Using UPET 0.3.1 with PET-OMAD-S, we look for the share of Br replaced by I at which the maximum zone-centre vibration frequency of CsKAgBiBr6 (F-43m) comes to 134.4 cm⁻¹, to within 3.0 cm⁻¹. Sampling is restricted to 33.3, 66.7, 83.3 and 100 %, with nothing in between.

With 66.7 % as the starting point, the value is 154.4 cm⁻¹. With the value above target and no direction yet known, a run at 33.3 % follows and yields 164.2 cm⁻¹. That step went the wrong way, so 83.3 %, on the other side, is next. It gives 142.5 cm⁻¹. Still short of the target, so the search continues to 100 %: 129.8 cm⁻¹. Outcome: no setting qualifies. The target, 134.4 cm⁻¹, sits between the results for the adjacent settings 83.3 % and 100 %, and both miss the tolerance. Best is 100 %, at 129.8 cm⁻¹. A linear estimate places the target near 94 %.